# Locating the strain along [100] under uniaxial stress at which Al4Ga4AsN7 (Pm) reaches a target mean nearest-neighbour distance

Target: a mean nearest-neighbour distance of 1.956 Å for Al4Ga4AsN7 (Pm), within 0.001 Å. Variable: strain along [100] under uniaxial stress. Method: PBE in VASP. Runs are available only at -1.6, -0.8, 0, +0.8 and +1.6 %.

First run, at 0 %: 1.960 Å. The value is too high. Since stretching a crystal usually moves its atoms apart, the next setting is -1.6 %, which gives 1.956 Å. The target was 1.956 Å. This result is within tolerance, and the search stops here.